# A target formation energy among crystals of four elements

Which of 9 crystals of four elements has a formation energy of -2.6617 eV/atom, within 0.0500 eV/atom? Calculations with SevenNet-0 in SevenNet 0.13.0, one candidate at a time, can find out.

Previous calculations supply the mean nearest-neighbour distance for all of the candidates, collected here.

| candidate | mean nearest-neighbour distance (Å) |
|---|---|
| PdPtSiGe (Pm) | 2.4877 |
| ScMnNi2P2 (Pmn2_1) | 2.3598 |
| K2CuPbCl6 (Fm-3m) | 2.7396 |
| SrLi2Nb2O7 (I4/mmm) | 2.0633 |
| CoNiPd2Si8 (Pmmm) | 2.3606 |
| Ca2SnPbO6 (P4/mmm) | 2.2181 |
| HfTi2Nb2N5 (R3m) | 2.1739 |
| YSc3InN5 (R3m) | 2.2960 |
| NiRuSiGe (Pmn2_1) | 2.4046 |

Among crystals of four elements, a larger mean nearest-neighbour distance has mostly gone together with a higher formation energy in earlier results, and that pattern guides the search.

The first candidate is K2CuPbCl6, and its formation energy comes out as -1.3345 eV/atom.

Above the target, then. Next in line is NiRuSiGe, chosen for its smaller mean nearest-neighbour distance of 2.4046 Å, and it gives -0.4673 eV/atom.

Against expectation, NiRuSiGe lands further from the target. Clearly mean nearest-neighbour distance alone does not decide the outcome, and the search continues. Since the value is above the target, SrLi2Nb2O7 follows, its mean nearest-neighbour distance of 2.0633 Å being smaller. It returns -2.6380 eV/atom.

This is the crystal the search was looking for, found after three runs.